The search concerns 15 crystals that contain oxygen, of which one with a band gap of 1.5 eV (within 0.2 eV) is wanted. Each band gap is calculated separately with LDA in VASP.

The candidates are listed below together with their formation energy, taken from earlier calculations.

| candidate | structure | formation energy (eV/atom) |
|---|---|---|
| LiLaSb2O7 | I-4m2 | -2.2664 |
| Mg3Cu5O8 | Pm | -1.5075 |
| SiO2 | I-42d | -3.1385 |
| KHf2AlO6 | Amm2 | -3.1959 |
| SrHfO3 | cubic perovskite | -3.7745 |
| Cr2CO | R-3m | -0.7167 |
| HfSi3O8 | P3m1 | -3.1847 |
| HfSiGeSnO8 | I-4m2 | -2.7672 |
| BaCaSn2O6 | P4/mmm | -2.5362 |
| FeNi3Ag2O8 | R-3m | -1.0325 |
| Al3In2CuO8 | Cm | -2.5036 |
| W2MoO9 | P4/mmm | -2.3929 |
| Mg4CdO5 | Immm | -2.7008 |
| Al2GaInO6 | R3 | -2.7511 |
| Ba2ZrHfO6 | P4/mmm | -3.7455 |

Among crystals that contain oxygen, a smaller band gap is mostly seen where the formation energy is higher, according to earlier results. This guides the selection.

The search starts with Mg3Cu5O8, giving 0.0 eV. This is too low, so a crystal with a lower formation energy is taken next: LiLaSb2O7, with -2.2664 eV/atom. It gives 0.3 eV. Too low a value is obtained, so the search moves to a lower formation energy. For HfSiGeSnO8, with -2.7672 eV/atom, the result is 2.5 eV. From a linear estimate through the last two results, the target corresponds to a formation energy of about -2.5396 eV/atom. The closest remaining candidate is BaCaSn2O6, with -2.5362 eV/atom, which yields 1.6 eV. The target is met by this crystal, so no further candidates are examined.